The goal is an electron affinity of 3.968 eV for GaIn3Se3S (single layer), with a tolerance of 0.030 eV, and the setting we vary is the biaxial strain in its plane. Each run is a revPBE+D3(BJ) calculation in CP2K 2026.2. The structures weren't relaxed again. They had been relaxed with LDA before. Runs exist for -2.4, -1.2, 0, +1.2 and +2.4 %. Those are the only settings we can pick from.

So first we try 0 %. That gives 4.075 eV. That's too high, but one run doesn't tell us which way to go, so we try -1.2 % next. It gives 3.910 eV. Neither -1.2 % nor 0 % gives a result within the tolerance of the goal, even though 3.968 eV lies between them and they are neighbours. The closer one is -1.2 %, which gives 3.910 eV. Interpolating linearly between the two results, we would expect to reach the target at about -0.8 %.